Which of the crystals of space group Cm has the minimum direct gap we want

Let's search 10 crystals of space group Cm for one whose minimum direct gap comes to 0.35 eV, within 0.06 eV, calculating one candidate at a time with LDA in CP2K. So we start from what earlier calculations give for the volume per atom of each candidate:

```
candidate,volume per atom (Å³)
GeSnTe2,28.34
Al3GaIn2N6,11.87
BiSb3Te2Se4,27.87
Sb4TeSe5,26.65
Mg7HgSe2S6,23.54
Mg2ZnCdSeS3,22.69
Al3AsP2,20.75
VInN2Cl2,17.77
AlGa2In3Se3S3,24.32
ZnSnO2,15.49
```

So for crystals of space group Cm, earlier results say the volume per atom and the minimum direct gap mostly move in opposite directions. A larger volume per atom tends to mean a smaller minimum direct gap, and we pick on that basis.

The search opens with VInN2Cl2, with a minimum direct gap of 1.41 eV. The value is too high. A crystal with a larger volume per atom is taken next, Sb4TeSe5 (26.65 Å³), and gives 0.45 eV. From a straight line through the last two results, we'd want a volume per atom around 27.57 Å³. That points to BiSb3Te2Se4 (27.87 Å³), with a result of 0.44 eV. The result exceeds the target, and the search turns to a larger volume per atom. The choice is GeSnTe2, at 28.34 Å³, which yields 0.34 eV. So the search ends at GeSnTe2, with 0.34 eV, after four runs.